### Tuning the mean nearest-neighbour distance of LiCl (rock salt) through the share of Cl replaced by F

The task is to find the share of Cl replaced by F at which LiCl (rock salt) has a mean nearest-neighbour distance of 2.4953 Å, to within 0.0200 Å, using calculations with PET-OMAD-S in UPET 0.3.1. The calculations in this exercise can only be run at the following settings: 0, 25, 50, 75 and 100 %.

As a starting point we take 75 %, and the result is 2.1953 Å. The result falls short of the target. To find out which way to move, we need a second run, at 100 %, and this one gives 2.0012 Å. A straight line through the last two runs reaches the target at about 36 %. The nearest available setting is 25 %, and it gives 2.4419 Å. The direction was right, the distance too small. Going on to 0 %, we get 2.5320 Å. At this point the search stops without success: the settings 0 % and 25 % are adjacent, their results bracket the target of 2.4953 Å, and both lie outside the tolerance. The nearest result belongs to 0 % and is 2.5320 Å. A straight line through the two points crosses the target near 10 %.